Screening crystals that contain gallium for a target density of states near the Fermi level

We look among 13 crystals that contain gallium for one with a density of states near the Fermi level of 0.66 states/eV per atom, within 0.02 states/eV per atom. Each candidate is calculated separately with LAK in VASP 6.6.1. Each crystal structure was first relaxed with r2SCAN, and the calculations started from these geometries.

As a guide we use the mean atomic mass, known for all candidates and listed below.

```
candidate,mean atomic mass (u)
ScAl2GaAs4 (I4/mmm),58.54
GaInAsN (R3m),68.37
LaGa5Co (P4/mmm),78.07
GaIn2Te3 (Immm),113.69
YGa3 (Cu3Au type),74.52
SrGa2H2 (P-3m1),45.82
GaInAsP3 (P3m1),58.73
Be2AlGaIr4 (R-3m),110.45
GaIn2Se3 (Immm),89.38
YGaPt (P-62m),117.90
Ga2TeS2 (I4/mmm),66.23
GaAgRe2 (P4/mmm),137.50
GaIn4Sb4As (R-3m),109.10
```

Previous results for crystals that contain gallium indicate that the density of states near the Fermi level is mostly higher when the mean atomic mass is higher. That helps us choose among the candidates.

For Be2AlGaIr4, the first crystal we calculate, the density of states near the Fermi level is 0.22 states/eV per atom. As the value falls short of the target, the next candidate is chosen with a higher mean atomic mass. This is GaAgRe2 (137.50 u), which yields 0.84 states/eV per atom. That is too high, so the next candidate has a lower mean atomic mass: YGaPt, with 117.90 u. It gives 0.65 states/eV per atom. This is the crystal that meets the target of 0.66 states/eV per atom, so the search is complete.